Picking a crystal by minimum direct gap among crystals of space group R3m

Here's a search through 13 crystals of space group R3m for a minimum direct gap of 1.80 eV (tolerance 0.05 eV). Each minimum direct gap is an r2SCAN+rVV10 calculation in VASP 6.6.1, done one candidate at a time. The atomic positions and cells were relaxed with PBEsol first, and the calculations here were run on those structures. Known mean atomic mass for all candidates:

| candidate | mean atomic mass (u) |
|---|---|
| Zn5Se2S3 | 58.10 |
| Cd2PI | 95.67 |
| Cu2IBr | 83.47 |
| Zn3GaInO6 | 43.33 |
| ZrSi3C4 | 27.94 |
| K3Li3AsP | 30.50 |
| YSc3GaN5 | 36.35 |
| Ca3BiPO8 | 37.55 |
| AlBP2 | 24.93 |
| MgZnSeS | 50.18 |
| InBN2 | 38.41 |
| AlInAs2 | 72.91 |
| ZnHgS2 | 82.52 |

What helps here is that, in earlier results for crystals of space group R3m, a higher mean atomic mass has mostly come with a smaller minimum direct gap. So the mean atomic mass can guide which one to check. AlInAs2 comes first, at 0.95 eV. That's too low, so next is a crystal with a lower mean atomic mass: YSc3GaN5, at 36.35 u. It gives 1.59 eV. The value falls short, so the search moves to a lower mean atomic mass. ZrSi3C4, with 27.94 u, comes out at 1.31 eV. ZrSi3C4 went in the opposite direction to what the mean atomic mass suggested, so the mean atomic mass is only a rough guide. Since the result is below the target, I picked a crystal with a lower mean atomic mass, AlBP2 with 24.93 u, and got 1.79 eV. It's within the tolerance, so this is the one. Total: four runs.